Which of 12 crystals that contain chromium reaches an effective hole mass of 2.9 mₑ, within 0.1 mₑ? We compute candidates one by one using PBE in VASP.

The band gaps of the candidates come from earlier calculations and are listed below.

```
candidate   structure  band gap (eV)
NbCrO4           Imm2          0.507
CrGaO3            R3c          1.535
NaCrS2           C2/m          1.070
CrSi2          P6_422          0.352
CaZnCr4S8       F-43m          0.999
LiCrO2           C2/m          1.488
Cs2CrAgCl6      P-3m1          1.568
Cr2InBiO6          R3          0.878
Cr2BiAsO6          R3          0.373
Ca2CrWO8        I-4m2          2.748
KCrSeS            R3m          1.044
CsCrS2           R-3m          1.023
```

Among crystals that contain chromium, a larger band gap mostly goes with a larger effective hole mass, according to earlier results. The search uses this to pick candidates.

First candidate: NbCrO4. Its effective hole mass comes out at 2.0 mₑ. The result lies below the target. Next is Cr2InBiO6, whose band gap is larger (0.878 eV), and it yields 1.6 mₑ. Cr2InBiO6 goes the wrong way despite its band gap. The band gap alone does not decide the outcome, and the search goes on. We need a higher value and turn to LiCrO2, with a larger band gap of 1.488 eV. It returns 2.4 mₑ. That is too low, so we move to a crystal with a larger band gap: Cs2CrAgCl6, at 1.568 eV. It gives 3.5 mₑ. That is too high, so we move to a crystal with a smaller band gap: CrGaO3, at 1.535 eV. It gives 3.0 mₑ. The result meets the target of 2.9 mₑ, so this crystal is the answer.